### The biaxial strain in the (001) plane required for a target density of Al2GaN3 (Cm)

Which biaxial strain in the (001) plane gives Al2GaN3 (Cm) a density of 4.161 g/cm³, within 0.005 g/cm³? Runs with MACE-MPA-0 in MACE 0.3.16 settle the question. Calculations are available only at the following settings: -1, -0.5, 0, +0.5 and +1 %.

The run at +0.5 % comes first and gives 4.134 g/cm³.

The value so far is too low. Since stretching a crystal usually lowers its density, the next run uses 0 %, which gives 4.161 g/cm³.

That meets the target: at 0 % the value is 4.161 g/cm³, after two runs.